We want to find the biaxial strain in the (001) plane at which KAlTe2 (I4/mcm) has a band gap of 1.589 eV, give or take 0.005 eV. To do so, we run calculations with PBEsol in VASP 6.6.1. Only the following settings can be computed: -2, -1, 0, +1 and +2 %.

A first calculation at 0 % yields 1.615 eV.

Since the result lies above the target and one run says nothing about the trend, a second run follows at -1 %. The result is 1.589 eV. With 1.589 eV at -1 %, the 1.589 eV target is met after two runs.